### Which of the crystals with the zinc-blende structure has the wanted elastic constant C11

The question is which of 9 crystals with the zinc-blende structure has an elastic constant C11 of 125 GPa, within 4 GPa. We calculate the elastic constant C11 with RPBE in VASP, one candidate at a time.

We can start from what earlier calculations tell us, namely the mean nearest-neighbour distance of each candidate:

<table>
<tr><th>candidate</th><th>mean nearest-neighbour distance (Å)</th></tr>
<tr><td>GaAs</td><td>2.515</td></tr>
<tr><td>SiGe</td><td>2.448</td></tr>
<tr><td>InSb</td><td>2.908</td></tr>
<tr><td>GaP</td><td>2.404</td></tr>
<tr><td>SiC</td><td>1.904</td></tr>
<tr><td>InP</td><td>2.605</td></tr>
<tr><td>SnC</td><td>2.218</td></tr>
<tr><td>TaGe</td><td>2.556</td></tr>
<tr><td>AlP</td><td>2.398</td></tr>
</table>

Among crystals with the zinc-blende structure, a larger mean nearest-neighbour distance has mostly gone with a lower elastic constant C11 in earlier results, so we can use the mean nearest-neighbour distance as a guide.

1. The first candidate is GaAs, which gives 88 GPa.
2. The value is below the target, so we move to GaP, with its smaller mean nearest-neighbour distance of 2.404 Å. It gives 118 GPa.
3. A linear estimate from the last two results points to a mean nearest-neighbour distance of roughly 2.378 Å. So we take AlP, whose mean nearest-neighbour distance is 2.398 Å, and get 123 GPa.

That is within the tolerance, so this crystal is the one we were looking for, found after three runs.